The aim here is to find the share of Hf replaced by Zr at which SrHfO3 (I4/mcm) attains a lattice parameter c of 8.309 Å, to within 0.004 Å. The lattice parameter c is computed with PBEsol in VASP. It should be kept in mind that the calculations were restricted to 0, 25, 50, 75 and 100 %.

Starting at 25 %, the result is 8.270 Å. As the result is too low and the direction of change is not yet known, a second calculation at 0 % follows, giving 8.250 Å. A straight line through the last two runs reaches the target at about 74 %. The nearest available setting is 75 %, which gives 8.311 Å. This result, 8.311 Å at 75 %, is within the tolerance, so 75 % is the answer.

All runs mentioned in this section appear in the table below, listed chronologically.

| share replaced (%) | c (Å) |
|---|---|
| 25 | 8.270 |
| 0 | 8.250 |
| 75 | 8.311 |